Tuning the volume per atom of Bi2Se3 (Pnma) by pressure

This study addressed the pressure required for a volume per atom of 23.38 Å³ in Bi2Se3 (Pnma), within 0.09 Å³. The volume per atom was calculated with GFN1-xTB using tblite. Only the settings 0, 1.5, 3 and 6 GPa were available for the calculations.

At 0 GPa, the initial run resulted in 25.15 Å³.

It is known that pressure lowers the volume per atom. As the current value was too high, 1.5 GPa was tried next and yielded 24.64 Å³.

A linear estimate from the last two runs placed the target near 5.2 GPa. The run at 6 GPa, the closest available setting, yielded 23.42 Å³.

This value fell within the tolerance, so the search was concluded after three runs.